Aim: find which of 9 crystals of four elements reaches a maximum zone-centre phonon frequency without LO shift of 268.4 cm⁻¹, give or take 20.0 cm⁻¹. Method MACE-MPA-0, program MACE, one crystal at a time. From earlier calculations I already have the mean nearest-neighbour distance of each candidate:

| candidate | structure | mean nearest-neighbour distance (Å) |
|---|---|---|
| HfTi2TaO8 | Pm | 1.9829 |
| FeMoAsP | P3m1 | 2.3492 |
| GaInNi2Cu2 | P-6m2 | 2.4776 |
| Li2ScInO4 | P-3m1 | 1.8959 |
| HfNb2VN4 | Pmm2 | 2.1716 |
| Lu3Y3Ta2O14 | C2 | 2.0918 |
| Cd5PbTe5Se | P3m1 | 2.8610 |
| Sr2ZrOsO6 | P4/mmm | 2.1977 |
| Ba2Hf2SO5 | Pmmm | 2.2900 |

In earlier results for crystals of four elements, mean nearest-neighbour distances and maximum zone-centre phonon frequencies without LO shift mostly move in opposite directions, a larger mean nearest-neighbour distance with a lower maximum zone-centre phonon frequency without LO shift. That guides which candidate I try.

I start with FeMoAsP: 311.8 cm⁻¹.

Since the value is too high, I pick GaInNi2Cu2, whose mean nearest-neighbour distance is larger at 2.4776 Å. Result: 258.3 cm⁻¹.

This is the crystal sought. Search finished after two runs.